**Screening of films with (110) faces for a given ionisation energy**

Among 9 films with (110) faces, one with an ionisation energy of 4.9 eV (tolerance 0.1 eV) is sought. Candidates are calculated one by one using PBEsol in Quantum ESPRESSO 7.5. Table of mean nearest-neighbour distances for all candidates, taken from earlier calculations:

| candidate | crystal structure | film | mean nearest-neighbour distance (Å) |
|---|---|---|---|
| CaTe(110) | rock salt | 4.5 Å | 2.9862 |
| Ti2C(110) | Fd-3m | 4.3 Å | 2.0765 |
| In2SbP(110) | – | 8 Å, Sb at the surface | 2.5702 |
| Al5B2N7(110) | – | 11 Å, B at the surface | 1.7410 |
| TiO2(110) | P4_2/mnm | 13.0 Å | 1.8635 |
| InAs(110) | zinc blende | 12.9 Å | 2.6219 |
| Sn4PbSe5(110) | I4/mmm | 6.0 Å | 2.7403 |
| Ba2AgSb(110) | Heusler | 8.7 Å | 3.4699 |
| InP(110) | – | 8 Å, P at the surface | 2.5207 |

Earlier results for films with (110) faces show that those with a larger mean nearest-neighbour distance mostly have a lower ionisation energy. This guides the choice of candidates. Run 1: Ba2AgSb(110), 2.9 eV. The value falls short of the target. Next is InAs(110), which has a smaller mean nearest-neighbour distance (2.6219 Å). Result: 4.9 eV. This is the crystal that was looked for, and the search ends.